This section reports on a search among 11 crystals of space group P4/nmm for one with a minimum optical phonon frequency of 147 cm⁻¹, with a tolerance of 4 cm⁻¹. Each candidate is calculated in turn with PBEsol in Quantum ESPRESSO 7.5. For each candidate, the volume per atom has been determined in earlier calculations. These values are as follows.

```
candidate	volume per atom (Å³)
CoCu	10.8
LaIO	26.0
PbBrF	21.6
NaLaSO	19.4
SrIF	26.2
CsLaMoO5	18.5
SrClF	19.2
ZrSO	13.4
TaWN	12.3
SrBrF	21.2
KLaTiO4	14.0
```

The choice among the candidates draws on earlier results for crystals of space group P4/nmm, in which those with a larger volume per atom mostly have a lower minimum optical phonon frequency. The first candidate is SrClF, whose minimum optical phonon frequency comes out as 105 cm⁻¹. As the value is too low, the search moved to a smaller volume per atom, taking KLaTiO4 (14.0 Å³). The outcome was 61 cm⁻¹. Contrary to the guiding tendency, KLaTiO4 led away from the target, which suggests that factors other than volume per atom play a part. Further candidates are examined below. Since the value falls short of the target, the next candidate was chosen with a smaller volume per atom. This is TaWN, at 12.3 Å³, and the result was 111 cm⁻¹. Joining the last two results by a straight line gives a volume per atom of about 11.1 Å³ for the target. Among those left, CoCu (10.8 Å³) is nearest, and its result was 145 cm⁻¹. This crystal is therefore the one sought, and the search is concluded after four runs.